### The density of states near the Fermi level of MoGe2 (I4/mmm) as a function of thickness of a film with (001) faces: work so far

We want to find the thickness of a film with (001) faces at which the density of states near the Fermi level of MoGe2 (I4/mmm) comes to 0.68 states/eV per atom, to within 0.03 states/eV per atom, using PBE+rVV10L calculations in VASP 6.6.1. The crystal structures were relaxed beforehand with PBEsol, a different method from the one used for these values. Only the settings 4.1, 8.2, 12.3 and 16.4 Å are available for runs.

The search begins at 4.1 Å, with a result of 1.33 states/eV per atom.

The first run already used the setting at the end of the range, and its value came out too high. Only settings on one side remain, so the next run used 8.2 Å, which gave 0.70 states/eV per atom. The value is within the tolerance, and we stopped the search at this point, after two runs in total.